The question was which of 8 crystals that contain iron would reach a maximum atomic spin moment of 2.932 μB, to within 0.030 μB. To answer it, the maximum atomic spin moment was calculated for one candidate after another with PW91, using SIESTA. Before the search, the volume per atom of each candidate was collected from earlier calculations:

```
candidate	volume per atom (Å³)
FePd3 (Cu3Au type)	14.731
FeNi (R-3m)	11.326
MnFe2 (Fmmm)	11.286
ZnCrFeNi (P4mm)	12.920
FeCo3 (Cu3Au type)	11.143
FeCoNiPt (Pmmm)	12.517
FePt (CsCl type)	14.466
FeNi (CsCl type)	11.679
```

Earlier results showed a trend for crystals that contain iron: those with a larger volume per atom mostly had a larger maximum atomic spin moment. This guided which candidate was tried.

I started with FeCo3, which gave 2.679 μB. This was too low, so a crystal with a larger volume per atom was chosen next: FeCoNiPt, whose volume per atom was 12.517 Å³. It gave 2.933 μB. This identified the crystal that had been sought, so no more candidates were checked.